Goal: a density of 5.975 g/cm³, to within 0.090 g/cm³. The candidates are 12 crystals that contain sulfur. PET-OMat-S+D3(BJ) calculations in UPET are run for one at a time. For every candidate, the mean atomic mass is known in advance:

```
candidate       structure  mean atomic mass (u)
Mg3Se2S             P-6m2                    44
NaNdS2               R-3m                    58
Sb6Te4Se3S2            Cm                   103
Cd3HgTe3S             R3m                   119
Mo2Se3S             P-3m1                    77
ZrHf3S8              P2/m                    74
ZrHf2Se2S4           P3m1                    82
Ga4Se3S                Cm                    68
Ga4SeC2S              I-4                    52
Mg3Zn3Hg2Se4S4         P1                    70
Cu4SiCS6               C2                    41
Zn2Cd4Se5S             Cm                    84
```

The choice is guided by earlier results. In crystals that contain sulfur, a higher mean atomic mass mostly comes with a higher density. The search begins with NaNdS2. It gives 4.081 g/cm³. That is too low. So a crystal with a higher mean atomic mass comes next: Sb6Te4Se3S2, whose mean atomic mass is 103 u. It gives 6.055 g/cm³. It meets the tolerance. This crystal is the answer, found after two runs.